Among 14 crystals that contain tin, we seek a maximum zone-centre phonon frequency without LO shift of 545.7 cm⁻¹, within 20.0 cm⁻¹. Each trial is one PBE+D3(BJ) calculation in the unnamed code. Below, mean nearest-neighbour distance for each candidate, taken from earlier calculations.

```
candidate   structure  mean nearest-neighbour distance (Å)
SnTeSe            R3m                               2.9263
MoSnTe2Se2      P-6m2                               2.8978
Pt2SnS6         P-3m1                               2.4547
VSnSe4          P-3m1                               2.6120
TiSnSe3S           Pm                               2.5426
PtSnSeS3         P3m1                               2.5118
SiSnS4          P-4m2                               2.2949
ZnSn3O4          I4mm                               2.0978
SnS2        CdI2 type                               2.5833
PtSn2           P-3m1                               2.7146
TiSnS4           P2/m                               2.4669
Sn3Se4S2         C2/m                               2.6487
SnSeS            P2/m                               2.6385
PtSnS4          P-3m1                               2.4865
```

Earlier results for crystals that contain tin show that a larger mean nearest-neighbour distance mostly goes with a lower maximum zone-centre phonon frequency without LO shift. This guides the choice.

1. The first candidate is TiSnS4, with a maximum zone-centre phonon frequency without LO shift of 351.6 cm⁻¹.
2. Since the value is too low, ZnSn3O4 follows, its mean nearest-neighbour distance being smaller at 2.0978 Å. It yields 550.9 cm⁻¹.

Its value matches 545.7 cm⁻¹ within the tolerance, so this is the crystal looked for.